Goal: find the biaxial strain in the (001) plane at which GaInAs2 (P-4m2) has a mean nearest-neighbour distance of 2.5499 Å, within 0.0006 Å. We use CHGNet 0.3.0 calculations in the chgnet package. The data set covers -0.8, 0, +0.8 and +1.6 % and no other settings.

At 0 %, the first run gives 2.5517 Å. The current value is too high. The next setting is -0.8 %, because stretching a crystal usually moves its atoms apart. The result is 2.5486 Å. No available setting works. -0.8 % gives a result on one side of 2.5499 Å and 0 % on the other. They are neighbours. Both miss the tolerance. The nearest result is 2.5486 Å, from -0.8 %. Interpolating between the two gives about -0.46 %.